## Adjusting biaxial strain in the (0001) plane to reach a target in-plane stress for ZrTiPb2O6 (R3m)

At which biaxial strain in the (0001) plane does the in-plane stress of ZrTiPb2O6 (R3m) equal 1.86 GPa, within 0.30 GPa? PBE calculations in the unnamed code are used to answer this. Runs are available at -1, -0.5, +0.5 and +1 % and at no intermediate or further settings.

The first calculation is done at +1 % and gives 2.60 GPa.

The result so far is too high. Since more stretching needs more tensile stress, the next run used +0.5 %, which gave 1.32 GPa.

Neither +0.5 % nor +1 % gives a result within the tolerance, although 1.86 GPa lies between the two, and no setting lies between them. Of the two, +0.5 % is closer, with 1.32 GPa. A linear estimate puts the target at about +0.71 %.